**Tuning the mean nearest-neighbour distance of Al2Ga2InAs5 (Cm) by share of As replaced by P**

At which share of As replaced by P does Al2Ga2InAs5 (Cm) have a mean nearest-neighbour distance of 2.4603 Å, to within 0.0050 Å? We address this with PBE calculations in Quantum ESPRESSO. Only the settings 0, 20, 60, 80 and 100 % were available for the runs.

We begin at 0 %. The result is 2.4979 Å. Since the first setting lies at one end of the range, a result that is too high leaves only one side open. The search moves to 60 %. This run gives 2.4192 Å. A linear estimate from the last two points puts the target near 29 %. We run at 20 %, the closest setting available. The result is 2.4636 Å. This value meets the target of 2.4603 Å within the tolerance. The search is complete.